The question here is at which pressure the band gap of CO2 (P4_2/mnm) reaches 11.54 eV, within 0.01 eV. Calculations with CAM-B3LYP in VASP are used to answer it. Prior to the calculations reported here, each structure was relaxed with HSE06+D3. Only the settings 0, 1, 2 and 4 GPa were available for the runs.

With 0 GPa as the first setting, the result is 11.37 eV. Because the opening run already used the outermost setting and came out too low, the search could move in one direction only. The next run used 2 GPa, with the result 11.53 eV. Reaching 11.53 eV at 2 GPa, the run meets the target of 11.54 eV. The search took two runs.